The density of AlFe2BiO6 (R3) depends on the strain along [0001] under uniaxial stress. The setting at which it reaches 6.385 g/cm³, within 0.010 g/cm³, is located here by calculations with PET-OMat-S in UPET. It should be understood that results can be obtained solely at -3, -1.5, 0, +1.5 and +3 %.

A first calculation at 0 % yields 6.440 g/cm³. The next run uses +3 % and gives 6.336 g/cm³. This setting was chosen because the value so far was too high, and stretching a crystal usually lowers its density. A linear estimate from the last two results places the target near +1.6 %. The run is therefore made at +1.5 %, the closest setting available, and yields 6.387 g/cm³. The result is thus close enough to the target, and the search is complete after three runs.

The table below records each run in the sequence in which it was performed.

```
strain (%)  density (g/cm³)
0                     6.440
3                     6.336
1.5                   6.387
```